Setting pressure so that ZrNb5N6 (Cmmm) has the wanted density

Target: a density of 8.15 g/cm³ for ZrNb5N6 (Cmmm), with a tolerance of 0.01 g/cm³. The setting to vary is the pressure, and the calculations use r2SCAN in VASP 6.6.1. We can only run the calculations at 0, 3, 6, 9 and 12 GPa.

The search opens with a run at 0 GPa, which gives 8.07 g/cm³. Because pressure raises the density and the current value is too low, the next setting to try is 3 GPa. This yields 8.15 g/cm³. That is within the tolerance, and the search ends after two runs.